## Volume per atom of Ba2PCl (R-3m) as a function of biaxial strain in the (10-10) plane

This part of the data set records a search for the biaxial strain in the (10-10) plane that brings the volume per atom of Ba2PCl (R-3m) to 35.804 Å³, to within 0.100 Å³, using calculations with AM05 in SIESTA 5.4.2. The settings available for runs are -1.5, 0, +1.5 and +3 %, and each run uses exactly one of them.

The initial run is made at +3 % and gives 36.559 Å³.

The value so far was too high, and since stretching a crystal usually gives it more volume, the search moved to 0 %, which gave 35.166 Å³.

A straight line through the last two runs reaches the target at about +1.4 %. The nearest available setting is +1.5 %, and the run there gives 35.865 Å³.

The result falls within the tolerance around the target 35.804 Å³, which ended the search after three runs.

All of the runs discussed so far are collected in the following table, in the order in which they were made.

| strain (%) | volume per atom (Å³) |
|---|---|
| 3 | 36.559 |
| 0 | 35.166 |
| 1.5 | 35.865 |